This section searches for the strain along [010] under uniaxial stress at which Li5PS4Cl2 (Amm2) has a minimum direct gap of 2.721 eV, within 0.005 eV. The runs use PBE in Quantum ESPRESSO 7.5. Results are available for -1.5, -0.75, 0, +0.75 and +1.5 %, and nowhere in between.

Starting at 0 % gives a value of 2.771 eV. The value is above the target. With only one run, the direction is not yet known, so -0.75 % is tried next and gives 2.745 eV.

Following a straight line through the last two points, the target should be reached near -1.44 %. At -1.5 %, the closest available setting, the result is 2.718 eV. That result is close enough to 2.721 eV, and the search stops after three runs.